**Screening crystals of space group P4/mmm by Debye temperature**

Which of 14 crystals of space group P4/mmm comes to a Debye temperature of 588.7 K, within 20.0 K, is found by calculating the candidates one after another with PBE in VASP 6.6.1.

The table below gives the mean nearest-neighbour distance for each candidate, taken from earlier calculations.

```json
[
  {"candidate": "NiRuSi4", "mean nearest-neighbour distance (Å)": 2.3748},
  {"candidate": "Lu2PN", "mean nearest-neighbour distance (Å)": 2.5924},
  {"candidate": "LuYN2", "mean nearest-neighbour distance (Å)": 2.4153},
  {"candidate": "KLaSn2O6", "mean nearest-neighbour distance (Å)": 2.2110},
  {"candidate": "LaGa2BiO6", "mean nearest-neighbour distance (Å)": 2.1140},
  {"candidate": "LaIn2Sn", "mean nearest-neighbour distance (Å)": 3.3462},
  {"candidate": "HfCrN2", "mean nearest-neighbour distance (Å)": 2.1850},
  {"candidate": "NiIr", "mean nearest-neighbour distance (Å)": 2.6024},
  {"candidate": "TiAl2Ag", "mean nearest-neighbour distance (Å)": 2.8135},
  {"candidate": "Cs2BrCl", "mean nearest-neighbour distance (Å)": 3.7036},
  {"candidate": "LiNiH2", "mean nearest-neighbour distance (Å)": 1.8386},
  {"candidate": "CsHgIBr2", "mean nearest-neighbour distance (Å)": 3.1360},
  {"candidate": "CaZrSO2", "mean nearest-neighbour distance (Å)": 2.3339},
  {"candidate": "Ba2Sn3PbO9", "mean nearest-neighbour distance (Å)": 2.2482}
]
```

In earlier results for crystals of space group P4/mmm, the mean nearest-neighbour distance and the Debye temperature have mostly moved in opposite directions, so that a larger mean nearest-neighbour distance meant a lower Debye temperature. The search follows this trend.

We start with LaIn2Sn. Its Debye temperature is 206.0 K.

To bring the value up toward the target, we take HfCrN2, with a smaller mean nearest-neighbour distance of 2.1850 Å. Its result is 594.8 K.

This result is within the tolerance, and so this crystal is the answer to the search.